We look for the pressure at which FeSe2 (Pnnm) has a maximum zone-centre phonon frequency without LO shift of 342 cm⁻¹, within 1 cm⁻¹, and run PBEsol calculations in VASP 6.6.1 to find it. Runs exist only at the following settings: 0, 2, 4 and 6 GPa.

The first run, at 6 GPa, gives 349 cm⁻¹. A value that is too high at the outermost setting leaves only one direction open. The search therefore tries 2 GPa next and obtains 335 cm⁻¹.

A linear estimate from the last two runs puts the target near 4.0 GPa. We run at 4 GPa, the closest setting available, and obtain 342 cm⁻¹. The result is close enough to the target, and no further run is needed.